The task is to find, among 11 crystals that contain molybdenum, one whose density of states near the Fermi level equals 1.01 states/eV per atom within 0.02 states/eV per atom. Calculations with r2SCAN in the unnamed plane-wave code are done one candidate at a time. The mean nearest-neighbour distance of each candidate is known from earlier calculations. The values are listed below.

```
candidate  structure  mean nearest-neighbour distance (Å)
TaW3Mo          Fmm2                               2.7344
TaMoN            R3m                               2.1545
TiMoC2         P-6m2                               2.0706
Ru2Mo3N5       P-6m2                               2.0979
Ni3Mo           Pmmn                               2.4815
TiTaMo          P3m1                               2.7264
K2RuMoO6      P4/mmm                               2.0814
TiNbMo2        F-43m                               2.7602
GaMo2C           R3m                               2.2693
Nb4WMo5       P4/mmm                               2.7701
ZrMo3CN3        Amm2                               2.1345
```

Earlier results for crystals that contain molybdenum show a pattern. Those with a larger mean nearest-neighbour distance mostly have a higher density of states near the Fermi level. This guides the choice of candidates. We begin with Ru2Mo3N5. The result is 0.61 states/eV per atom. Too low. We move to a larger mean nearest-neighbour distance and select TiTaMo, with 2.7264 Å. There the value is 1.00 states/eV per atom. With this result the target is met. The search ends here.